Which of 12 crystals that contain indium has a band gap of 0.49 eV, within 0.05 eV? I worked through them one at a time with PBEsol calculations in PySCF. The crystal structures come from a prior PBE relaxation. I started from the mean atomic mass, which is known for all candidates:

| candidate | mean atomic mass (u) |
|---|---|
| Al3InAs2P2 (Fmm2) | 51 |
| InP (wurtzite) | 73 |
| Al2InAs2P (Imm2) | 58 |
| AlInAs2 (P-4m2) | 73 |
| AlInP2 (P-4m2) | 51 |
| YScInN3 (P3m1) | 48 |
| Sc2InN3 (I4/mmm) | 41 |
| AlIn3AsP3 (R3m) | 67 |
| InCuO2 (P4mm) | 53 |
| AlIn3AsN3 (R3m) | 61 |
| AlInAs2 (R3m) | 73 |
| InSb (zinc blende) | 118 |

Earlier results for crystals that contain indium suggest that the band gap is mostly smaller when the mean atomic mass is higher. That guided my choice. I started with InCuO2, which gives 0.00 eV. To bring the value up, Sc2InN3 is chosen for its lower mean atomic mass (41 u). Result: 0.49 eV. That matches 0.49 eV, so this is the crystal I was after, found in two runs.